Screening crystals of three elements by maximum zone-centre phonon frequency without LO shift

We now seek, among 8 crystals of three elements, a crystal with a maximum zone-centre phonon frequency without LO shift of 922 cm⁻¹, allowing 30 cm⁻¹. The maximum zone-centre phonon frequency without LO shift is obtained with r2SCAN in the unnamed code for one candidate after another. For every candidate the mean atomic mass is already known, and the table below lists it.

| candidate | mean atomic mass (u) |
|---|---|
| SrRu2O6 (P-31m) | 43 |
| NiCu2Ag (I4/mmm) | 73 |
| Ga4P3N (P-4m2) | 48 |
| Ga2SbAs (Pmn2_1) | 84 |
| Li2PdO2 (Immm) | 30 |
| TaAlCu2 (P4mm) | 84 |
| Sr3Ta2O8 (R-3m) | 58 |
| Si3GeO8 (Immm) | 24 |

The choice is guided by what earlier results show for crystals of three elements: a higher mean atomic mass usually comes with a lower maximum zone-centre phonon frequency without LO shift.

For Ga4P3N, the first candidate, the calculation gives a maximum zone-centre phonon frequency without LO shift of 482 cm⁻¹. Since the value is too low, the next candidate is Si3GeO8, with a lower mean atomic mass of 24 u. Its result is 938 cm⁻¹. Its result lies within the tolerance of the target, so this is the crystal sought, found after two runs.